Tuning the uniaxial stress of Al4In3As4P3 (R3m) by strain along [0001] under uniaxial stress

Target: a uniaxial stress of 1.501 GPa for Al4In3As4P3 (R3m), within 0.200 GPa. Setting varied: strain along [0001] under uniaxial stress. Method: PBEsol in the unnamed plane-wave code. The data set covers -1.6, -0.8, +0.8 and +1.6 % and no other settings.

The first run, at +0.8 %, gives 0.932 GPa. So far the result is too low. We know that more stretching needs more tensile stress. This points to +1.6 %, which gives 1.861 GPa. The results for +0.8 % and +1.6 % lie on either side of 1.501 GPa. No setting lies between them. Neither result is within the tolerance. The best one is +1.6 %, which gives 1.861 GPa. A straight line gives about +1.29 % for the target.